The aim is to find, among 15 crystals of space group I-42d, one with a band gap of 1.23 eV, within 0.10 eV. Candidates are calculated one by one with PBEsol in FLEUR. All calculations start from structures previously relaxed with r2SCAN. The table below lists the mean atomic mass already known for each candidate.

| candidate | mean atomic mass (u) |
|---|---|
| InCuSe2 | 84.08 |
| MgGeN2 | 31.24 |
| InAgS2 | 71.70 |
| Sn3Sb | 119.47 |
| AgGaS2 | 60.43 |
| MgSiP2 | 28.58 |
| CuInS2 | 60.62 |
| Mg2TeSe | 63.80 |
| CdSiAs2 | 72.58 |
| MgSiN2 | 20.10 |
| MgSiAs2 | 50.56 |
| LiGaTe2 | 82.97 |
| HfGe2N4 | 54.25 |
| InAlSb2 | 96.33 |
| BeGeAs2 | 57.87 |

For crystals of space group I-42d, previous results link a higher mean atomic mass to a smaller band gap in most cases, which informs the next choice.

1. The first candidate is CuInS2, with a calculated band gap of 0.00 eV.
2. This is too low, so the next candidate has a lower mean atomic mass: MgSiP2, with 28.58 u. It gives 1.22 eV.

It matches the target of 1.23 eV. Search complete after two runs.